## On the share of Al replaced by Zn required for a given lattice parameter a of Ti2Al3Cu (Cm)

At which share of Al replaced by Zn does the lattice parameter a of Ti2Al3Cu (Cm) come to 9.098 Å, within 0.001 Å? Calculations with CHGNet 0.3.0, carried out in the chgnet package, are used to answer this. Only the settings 0, 5.56, 8.33 and 16.67 % are available for the runs.

The first run, at 16.67 %, gives 9.086 Å.
The first run, at the extreme setting, gave a value that was too low, which leaves only one direction open. The run at 8.33 % comes next and yields 9.098 Å.
The target is thus met within the tolerance, and the search concludes after two runs.